### Determination of the pressure at which FeCo2Ni3 (C2/m) attains a specified volume per atom

Calculations with PET-OMat-S in UPET are used to establish the pressure that gives FeCo2Ni3 (C2/m) a volume per atom of 10.52 Å³, to within 0.08 Å³. Calculations are available only at the settings 0, 5, 10 and 20 GPa.

The first run, at 0 GPa, gives 10.96 Å³.
A value that is too high has been obtained up to this point. Given that pressure lowers the volume per atom, the next run is made at 5 GPa. The result is 10.68 Å³.
On a straight line through the last two results the target lies near 7.9 GPa. This is approximated by 10 GPa, which gives 10.26 Å³.
Between the neighbouring settings 5 GPa and 10 GPa no further setting is available, and the target of 10.52 Å³ falls between their results. Neither result is within the tolerance. The best approximation is 10.68 Å³, obtained at 5 GPa. By interpolation along a straight line, the target would be reached at about 6.9 GPa.

In the table below, each run is given in the order in which it was performed.

```json
[
  {"pressure (GPa)": 0, "volume per atom (Å³)": 10.96},
  {"pressure (GPa)": 5, "volume per atom (Å³)": 10.68},
  {"pressure (GPa)": 10, "volume per atom (Å³)": 10.26}
]
```